Using SIESTA 5.4.2 at the vdW-DF-cx level, we search for the pressure that brings the mean nearest-neighbour distance of LaIr3 (R-3m) to 2.7388 Å within 0.0020 Å. Runs are available at 0, 4, 8, 12 and 16 GPa and at no intermediate values.

Initially, at 4 GPa, the value is 2.7346 Å.

At this stage the result is too low. It is known that pressure usually brings the atoms closer together. The search therefore moves to 0 GPa, which yields 2.7462 Å.

For the target of 2.7388 Å, the two neighbouring settings 0 GPa and 4 GPa give results on either side, both outside the tolerance. Closest among them is 4 GPa, with 2.7346 Å. Drawing a straight line between the two results gives about 2.6 GPa.